I wanted to find the biaxial strain in the (11-20) plane at which CoCu (WC type) has a mean nearest-neighbour distance of 2.4465 Å (tolerance 0.0010 Å), so I ran GPAW with PBEsol at several settings. Runs are possible only at -2.4, -1.6, -0.8 and 0 %.

I began with 0 %, which gave 2.4665 Å.

The value so far was too high. Since stretching a crystal usually moves its atoms apart, I knew which side to go to, and the next run at -0.8 % gave 2.4563 Å.

A linear estimate from the two latest runs gives about -1.57 %. The nearest available setting is -1.6 %, and there the result was 2.4468 Å.

Close enough to the target, so I stopped here.